Among 15 crystals that contain tellurium, we seek one with a maximum atomic spin moment of 3.21 μB (within 0.10 μB). Candidates are calculated singly, with PBEsol in the unnamed code, until one meets this. Previous calculations provide the mean nearest-neighbour distance of each candidate, and the table below gathers them together.

```
candidate    structure  mean nearest-neighbour distance (Å)
Mn2CrTe3          C2/m                               2.7486
CdCoTeSe            Cm                               2.4276
FeRh2Te4           P-1                               2.6059
MnCoTeC         Pmn2_1                               2.0718
MnCdTe2          P-4m2                               2.7254
Nd2TeS2          P-3m1                               2.8488
Cu2Ag2TeO6        C2/m                               1.9860
Ga2FeTe4         P-42m                               2.5822
MnPb3Te2Se2         Pm                               2.8217
MnCuTe2         P4/mmm                               2.7404
In2Co3Te2         R-3m                               2.5385
MnCdTeSe            Cm                               2.5555
HoAgTe2       I4_1/amd                               3.0079
FeTe         rock salt                               2.6630
Mn2GaAgTe4       I-42m                               2.6639
```

For crystals that contain tellurium, previous results indicate that the maximum atomic spin moment is mostly larger where the mean nearest-neighbour distance is larger. The search makes use of this when choosing the next crystal.

For the first candidate, MnCdTe2, the maximum atomic spin moment comes out at 4.36 μB. Since the value exceeds the target, the next candidate should have a smaller mean nearest-neighbour distance. This is In2Co3Te2, at 2.5385 Å, which yields 0.71 μB. From the last two results, a straight line suggests a mean nearest-neighbour distance of about 2.6665 Å. The remaining candidate closest to this is Mn2GaAgTe4 (2.6639 Å), giving 4.29 μB. Assuming a straight line through the last two results gives an estimated mean nearest-neighbour distance of 2.6261 Å. Of the candidates still open, FeRh2Te4, with 2.6059 Å, is closest. It gives 1.45 μB. As the result lies below the target, the next choice is FeTe, with a larger mean nearest-neighbour distance of 2.6630 Å. It gives 2.40 μB. This brings the search to a close after five runs. The target was 3.21 μB, and the results indicate that the wanted crystal should have a mean nearest-neighbour distance between 2.6630 Å and 2.6639 Å. Since no untried candidate lies between these values, nothing further is computed. The best approach came from FeTe, at 2.40 μB.